Searching bismuth-doped crystals for a given substitution energy

The search covers 8 bismuth-doped crystals and seeks a substitution energy of 2.6 eV, within 0.1 eV. Each step is one PBE+D3(BJ) calculation in GPAW.

Table: change in volume per atom for each candidate, from earlier calculations.

| candidate | crystal structure | defect | change in volume (%) |
|---|---|---|---|
| Ga2SeS | P-6m2 | Bi-doped, cell of 32 atoms | 2.720 |
| TiSnSeS3 | P3m1 | Bi-doped, cell of 24 atoms | 1.571 |
| NbMoTe2Se2 | P-6m2 | Bi-doped, cell of 24 atoms | 0.092 |
| GaSe | R3m | Bi-doped, cell of 28 atoms | 1.329 |
| Mo4TeSe3S4 | P3m1 | Bi-doped, cell of 36 atoms | 2.805 |
| SnPb2I6 | P3m1 | Bi-doped, cell of 36 atoms | 0.370 |
| Ga2TeSe | R3m | Bi-doped, −1% biaxial strain in the (0001) plane, cell of 28 atoms | −0.380 |
| Mo4Se3S5 | P3m1 | Bi-doped, cell of 36 atoms | 1.202 |

In earlier results for bismuth-doped crystals, changes in volume per atom and substitution energies mostly rise together. A larger change in volume per atom thus suggests a higher substitution energy.

First candidate: Bi-doped Mo4TeSe3S4, with 4.5 eV. The value exceeds the target, so the choice moves to a smaller change in volume per atom. Bi-doped TiSnSeS3 (1.571 %) gives 1.3 eV. Since the value is too low, the next candidate has a larger change in volume per atom: Bi-doped Ga2SeS, with 2.720 %. Result: 2.6 eV. Bi-doped Ga2SeS gives 2.6 eV and meets the target. In all, three runs were needed.